### The volume per atom of Al3Co2Ag (Cm) as a function of pressure

We want to find the pressure at which Al3Co2Ag (Cm) has a volume per atom of 13.28 Å³, to within 0.03 Å³. The calculations use SevenNet-0 in SevenNet 0.13.0. Calculations can be done at 0, 1.5, 3 and 4.5 GPa and at no other settings.

The first run, at 3 GPa, gives 13.33 Å³. We are too high at the moment. Recall that pressure lowers the volume per atom. Following that, we try 4.5 GPa next, which gives 13.20 Å³. The target of 13.28 Å³ lies between the results for 3 GPa and 4.5 GPa, but neither is within the tolerance. The closest is 3 GPa, with 13.33 Å³. A straight line between the two results would reach the target at about 3.6 GPa.